# Adjusting share of In replaced by Al to reach a chosen band gap in Ga5In3As8 (Cm)

Using VASP with r2SCAN, the search determines the share of In replaced by Al at which the band gap of Ga5In3As8 (Cm) equals 1.07 eV, within a tolerance of 0.05 eV. Runs are possible only at the following settings: 0, 33.3, 66.7 and 100 %.

Starting at 0 %, the workflow obtains 0.41 eV. With the starting setting at the edge of what is available and its result below the target, the search can only proceed in one direction. It moves to 33.3 %, where the calculation returns 0.72 eV. A straight line through the last two runs reaches the target at about 71 %. The nearest available setting is 66.7 %, which gives 1.09 eV. This meets the target within the allowed tolerance, and the search ends with three runs in total.